The task is to find which of 10 crystals that contain manganese has a formation energy of -1.963 eV/atom, within 0.100 eV/atom. The formation energy is calculated for one candidate at a time with LDA in Quantum ESPRESSO.

The candidates and their known values of the mean atomic mass are listed below.

| candidate | mean atomic mass (u) |
|---|---|
| MnSnO4 (Cmmm) | 39.6 |
| LiNbMnO4 (Imma) | 31.3 |
| La2TiMnO6 (Fm-3m) | 47.7 |
| Mn2FePt3 (Cmmm) | 125.2 |
| MnNi2Sb (Heusler) | 73.5 |
| Mn2P2O7 (P2_1/c) | 25.8 |
| Mn2FeNi3 (Cmmm) | 57.0 |
| MnFe3 (P-6m2) | 55.6 |
| Mn2FePd3 (Cmmm) | 80.8 |
| MnFe2NiB4 (Pm) | 33.6 |

Earlier results for crystals that contain manganese show that those with a higher mean atomic mass mostly have a higher formation energy. This trend guides the choice of candidates here.

The search began with Mn2FePd3. Its formation energy came out as 0.134 eV/atom. The value lies above the target. The next calculation was for LiNbMnO4, which has a lower mean atomic mass (31.3 u), and the result was -2.383 eV/atom. The straight line through the two latest results met the target at a mean atomic mass of about 39.6 u, and MnSnO4, at 39.6 u, was the nearest candidate left. It gave -1.912 eV/atom. This identifies the crystal in question, and no further candidates were examined.